# Uniaxial strain along z and the volume per atom of MgO (rock salt)

At which uniaxial strain along z does the volume per atom of MgO (rock salt) come to 9.25 Å³, within 0.02 Å³? The question is addressed by calculations with PBEsol, carried out in the unnamed plane-wave code. Runs can be carried out at -3, -2.5, -2, -1.5, -1, -0.5, 0, +0.5, +2, +2.5 and +3 %, and at no other settings.

The first run, at 0 %, gives 9.35 Å³.

As the result is too high and stretching a crystal usually gives it more volume, the search moves to -1 %. That run gives 9.26 Å³. Since the target of 9.25 Å³ is met within the tolerance, the search stops here.